Which strain along [11-20] under uniaxial stress gives Si3GeSnC3 (P3m1) the wanted volume per atom

At which strain along [11-20] under uniaxial stress does the volume per atom of Si3GeSnC3 (P3m1) reach 14.429 Å³, within 0.010 Å³? We answer this with PBE calculations in VASP 6.6.1. Only the settings -1.6, -0.8, 0, +0.8 and +1.6 % are available for runs.

At 0 %, the first calculation yields 14.293 Å³. The current result is too low, and stretching a crystal usually gives it more volume. The next run therefore uses +1.6 % and yields 14.431 Å³. That is within the tolerance, which ends the search after two runs. Between the runs, exactly 14.429 Å³ corresponds to about +1.577 % by interpolation.